For Pt6Si2Ge (P31m), I want the pressure that puts the lattice parameter a at 6.5566 Å, within 0.0020 Å. The runs use PBEsol in VASP 6.6.1. I can give results for 0, 2, 4, 6 and 8 GPa only, since these are the settings at which runs are possible.

The run at 4 GPa comes first and gives 6.5816 Å. The last result was too high. Since pressure usually shortens the lattice parameters, the target lies toward 6 GPa, and that run gave 6.5698 Å.

The last two runs, joined by a straight line, point to about 8.2 GPa. I take 8 GPa as the nearest setting and obtain 6.5572 Å. This falls within the tolerance, so I ended the search.

For reference, here are all of these runs in the order in which I carried them out.

```
pressure (GPa)   a (Å)
4               6.5816
6               6.5698
8               6.5572
```